**The biaxial strain in the (0001) plane at which CaCuP (P6_3/mmc) reaches a chosen volume per atom**

The task is to find the biaxial strain in the (0001) plane at which the volume per atom of CaCuP (P6_3/mmc) reaches 18.195 Å³, within 0.040 Å³. We answer it with r2SCAN calculations in VASP. Here the available settings are -1.5, -0.75, 0, +0.75 and +1.5 %, and results exist for no others.

At 0 %, the first run gives a value of 18.377 Å³. We know that stretching a crystal usually gives it more volume. With the value so far too high, this tells us to continue with -1.5 %, and that run yields 18.026 Å³. Drawing a straight line through the last two results, we expect the target near -0.78 %. We therefore run at -0.75 %, the closest available setting, and obtain 18.205 Å³. The result agrees with 18.195 Å³ to within the tolerance, and no further runs are needed.